Using PBEsol in Quantum ESPRESSO, we searched for the biaxial strain in the (001) plane at which the density of ZrO2 (I4_1/amd) equalled 4.69 g/cm³ within 0.01 g/cm³. Runs could be carried out only at -1.5, 0, +1.5 and +3 %, so the search was restricted to these settings.

A first run was made at 0 %. It gave 4.80 g/cm³.
The result so far was too high. Since stretching a crystal usually lowers its density, the next run used +1.5 %, which gave 4.75 g/cm³.
The linear estimate from the last two runs was about +3.3 %. The closest setting available was +3 %, and it gave 4.69 g/cm³.
This fell within the tolerance, so the search was complete after three runs.